We look for a crystal with a band gap of 3.514 eV, within 0.200 eV, among 13 crystals of space group P-1. Candidates are calculated one at a time with HSE06, using VASP 6.6.1. Structural relaxation was done in advance with PBEsol, and these calculations start from the relaxed structures.

Below is a table of the candidates and their known mean atomic mass.

<table>
<tr><th>candidate</th><th>mean atomic mass (u)</th></tr>
<tr><td>TaVO5</td><td>44.56</td></tr>
<tr><td>Zr2HfTiO8</td><td>44.73</td></tr>
<tr><td>Sn3TeSeS2</td><td>89.55</td></tr>
<tr><td>TaVSe5</td><td>89.54</td></tr>
<tr><td>MnCuO2</td><td>37.62</td></tr>
<tr><td>Na4SiO4</td><td>20.45</td></tr>
<tr><td>TiSiSn2O8</td><td>36.78</td></tr>
<tr><td>Zn2CuAs2O8</td><td>36.32</td></tr>
<tr><td>NaMnO2</td><td>27.48</td></tr>
<tr><td>TaVS5</td><td>56.03</td></tr>
<tr><td>Sn3Te2S2</td><td>96.49</td></tr>
<tr><td>Tl2SnSe3</td><td>127.40</td></tr>
<tr><td>K2Si4O9</td><td>22.30</td></tr>
</table>

The selection is guided by a trend seen in earlier results for crystals of space group P-1: a higher mean atomic mass mostly comes with a smaller band gap. We start with MnCuO2, which gives 2.056 eV. This is too low, so the next candidate has a lower mean atomic mass: Na4SiO4, whose mean atomic mass is 20.45 u. It gives 4.963 eV. A linear estimate puts the target at a mean atomic mass of about 29.01 u. Of the remaining crystals, NaMnO2 comes closest with 27.48 u, and its calculation gives 3.887 eV. A linear estimate from the last two results places the target near a mean atomic mass of 29.92 u. The closest remaining candidate is Zn2CuAs2O8 (36.32 u), which gives 3.828 eV. That is too high. A candidate with a higher mean atomic mass is needed, so TiSiSn2O8 (36.78 u) comes next and gives 3.606 eV. The result lies within the tolerance, which makes this the crystal the search set out to find.